At what biaxial strain in the (001) plane does the volume per atom of Nb2Se3 (P2_1/m) come to 20.19 Å³, within 0.02 Å³? This is settled by calculations with PBE in VASP 6.6.1. No settings other than -1.5, -1, -0.5 and 0 % were accessible to the calculations.

At 0 %, the first run yields 20.55 Å³. Since stretching a crystal usually gives it more volume and the present value is too high, -1 % is the natural next setting. It yields 20.30 Å³. A linear estimate from the last two runs puts the target near -1.44 %. The closest setting available is -1.5 %, which gives 20.18 Å³. With this value inside the tolerance, no further runs are needed.